# Finding the biaxial strain in the (100) plane that gives KLiH2O2 (Pm) a chosen mean nearest-neighbour distance

At which biaxial strain in the (100) plane does the mean nearest-neighbour distance of KLiH2O2 (Pm) reach 1.4030 Å, within 0.0005 Å? We answer this with calculations using PBE in VASP 6.6.1. Runs can be done at -3, -2, -1 and 0 %, and at no other setting.

Run 1 is at 0 % and gives 1.4091 Å. At this point the result is too high. It is known that stretching a crystal usually moves its atoms apart. Applying this, the next setting is −1 %, and the run gives 1.4061 Å.

The linear estimate from the last two runs is about −2.0 %. At −2 %, the nearest available setting, the result is 1.4030 Å. This result is within the tolerance, and the search ends after three runs.